**Effective electron mass as a selection criterion for crystals that contain zinc**

Problem: from 12 crystals that contain zinc, find a crystal with an effective electron mass of 0.14 mₑ (tolerance 0.01 mₑ). The effective electron mass is computed with GLLB-SC in GPAW for one candidate at a time. The structures were not relaxed with the method used here but were obtained earlier with r2SCAN.

For each candidate, the table lists the minimum direct gap obtained in earlier calculations.

| candidate | structure | minimum direct gap (eV) |
|---|---|---|
| Zn2Pb2SeS3 | P3m1 | 2.330 |
| Zn4TeSe2S | P3m1 | 0.951 |
| Mg3Zn3TeS5 | P3m1 | 1.224 |
| ZnTe | P3m1 | 1.961 |
| ZnCdSeS | Pm | 1.896 |
| Zn3SeS2 | P3m1 | 2.584 |
| Zn2CdHgTe4 | Cm | 0.832 |
| Zn4TeSe3 | P-43m | 1.913 |
| ZnS | P3m1 | 3.670 |
| MgZnCd2Te4 | Cm | 2.000 |
| Zn3HgTe4 | P3m1 | 0.830 |
| ZnSe | P3m1 | 2.298 |

The choice is guided by a trend seen in earlier results for crystals that contain zinc: where the minimum direct gap is larger, the effective electron mass is mostly larger.

The calculation for Zn2Pb2SeS3, the first candidate, gives an effective electron mass of 0.79 mₑ. The result is above the target. The next candidate should have a smaller minimum direct gap, and Zn3HgTe4 (minimum direct gap 0.830 eV) gives 0.06 mₑ. The last two points, taken on a straight line, give about 0.994 eV as the minimum direct gap for the target. The nearest remaining crystal is Zn4TeSe2S, at 0.951 eV, and it yields 0.14 mₑ. This matches the target of 0.14 mₑ within the tolerance. The crystal sought has been found.